This brief looks for the thickness of a hydrogen-capped film with (110) faces at which SiGe (zinc blende) has a minimum direct gap of 0.84 eV, to within 0.03 eV. The calculations use PBEsol and are run with Quantum ESPRESSO. For reference, the available settings are 5.9, 9.8, 13.8 and 17.7 Å, and no others.

A first run is made at 9.8 Å. The result is 0.98 eV.

With the value too high and only one point so far, we add a run at 17.7 Å, which gives 0.74 eV.

The target lies between the results at 9.8 Å and 17.7 Å, so the next run is at 13.8 Å, between the two. It gives 0.82 eV.

This falls within the tolerance, so the search is complete.